Calculations with PET-MAD-S 1.6 in UPET 0.3.1 show at which strain along the line at right angles to a shortest lattice vector under uniaxial stress the minimum optical phonon frequency of ZrHfO4 (single layer) comes to 68.7 cm⁻¹, within 0.9 cm⁻¹. The available settings are -1, 0, +1 and +2 %. No others can be used.

The search begins at 0 %, with a result of 61.4 cm⁻¹. This is too low. One run does not show which way to go. So a second run is made at +1 %. It gives 67.0 cm⁻¹. The last step went the right way but not far enough. So the next run is at +2 %, further on. It gives 71.4 cm⁻¹. No setting meets the target of 68.7 cm⁻¹. It falls between the results for +1 % and +2 %, which are neighbours. Both miss the tolerance. +1 % comes closest, at 67.0 cm⁻¹. Linear interpolation places the target near +1.4 %.